### Effective electron mass of Cs2NaLaCl6 (P4/mmm) as a function of pressure

The aim is to set the pressure so that Cs2NaLaCl6 (P4/mmm) reaches an effective electron mass of 1.09 mₑ, to within 0.03 mₑ. Calculations with r2SCAN in VASP are used for this. Calculations can be run at 2, 4, 6 and 8 GPa, and at no other setting.

The first run is at 6 GPa. It gives 1.21 mₑ. The result lies above the target, and one run gives no direction. So we also run at 2 GPa, which gives 1.80 mₑ. This is worse, not better. So we switch to the other side, at 8 GPa. There the value is 1.10 mₑ. That lies within the tolerance. The search is complete after three runs.